The task for GaAlP2 (P3m1) is to find the pressure that brings its density to 3.294 g/cm³, within 0.030 g/cm³, using MACE-MPA-0 calculations in MACE. We can run at 0, 5, 10 and 20 GPa, with nothing in between.

A first run is made at 20 GPa and gives 3.709 g/cm³.

With the value too high and the fact that pressure raises the density, 5 GPa is the next setting to run. It yields 3.312 g/cm³.

This meets the tolerance. Search finished.